The search concerns Rh (fcc) and asks which pressure brings its Drude plasma energy to 10.375 eV, within 0.020 eV. The answer is obtained from PBEsol calculations in SIESTA 5.4.2. Calculations are available only at 0, 5, 10 and 15 GPa.

Initially, a run is made at 0 GPa. It returns 10.204 eV.

A value that is too low at the very edge of the range leaves only one direction open. Accordingly, 10 GPa is tried next, with a result of 10.510 eV.

On a linear estimate from the last two points, the target would be met at about 5.6 GPa. A run at 5 GPa, the nearest setting available, gives 10.366 eV.

The result meets the target of 10.375 eV within the tolerance, so the search stops after three runs.